**The formation energy of crystals of four elements: a search for a target value**

We seek, among 10 crystals of four elements, a crystal with a formation energy of -0.736 eV/atom. A deviation of 0.080 eV/atom is accepted. Each candidate is calculated separately with r2SCAN, using VASP 6.6.1.

For each candidate, the volume per atom has already been calculated. We collect these values here.

| candidate | structure | volume per atom (Å³) |
|---|---|---|
| TaNb2CN2 | P-3m1 | 10.93 |
| K2NbVO6 | Fm-3m | 11.80 |
| Ta4GaTe4Se4 | F-43m | 25.35 |
| HfTaWC | P-6m2 | 15.24 |
| Y2ScInN4 | R3m | 13.35 |
| Mg6Si2SO | C2/m | 17.76 |
| NaNb2BiO6 | Fm-3m | 12.86 |
| Zn2PHS5 | P-1 | 20.51 |
| HfSiGe2O8 | C2/m | 9.64 |
| Ta2NbVC4 | P4/mmm | 10.74 |

The choice is guided by a trend. For crystals of four elements, those with a larger volume per atom mostly show a higher formation energy.

1. The search starts with K2NbVO6, which gives -2.585 eV/atom.
2. The result lies below the target. We therefore turn to a crystal with a larger volume per atom: Zn2PHS5, at 20.51 Å³. Its value is -0.502 eV/atom.
3. On a linear estimate, the target corresponds to a volume per atom of about 19.53 Å³. The nearest remaining candidate is Mg6Si2SO, with a volume per atom of 17.76 Å³. It yields -0.789 eV/atom.

This is the crystal we were looking for.